### Finding the biaxial strain in the (0001) plane that gives In2AsP (R3m) its desired in-plane stress

Calculations with PBEsol, performed in VASP 6.6.1, are used to locate the biaxial strain in the (0001) plane at which In2AsP (R3m) has an in-plane stress of −1.371 GPa, within 0.300 GPa. Within this study, a crystal can be computed at -2, -1, +1 and +2 % only.

A first calculation at +2 % yields 2.337 GPa. It is well established that more stretching needs more tensile stress. As the current result was too high, the setting +1 % was the sensible next choice, and it returned 1.199 GPa. A linear estimate from the two most recent results points to roughly −1.3 %. The closest setting that can be used is −1 %, and it yields −1.298 GPa. With this result inside the tolerance, the search is complete after three runs.

The following table summarises each of these runs in turn, from the first to the last.

| strain (%) | in-plane stress (GPa) |
|---|---|
| 2 | 2.337 |
| 1 | 1.199 |
| −1 | −1.298 |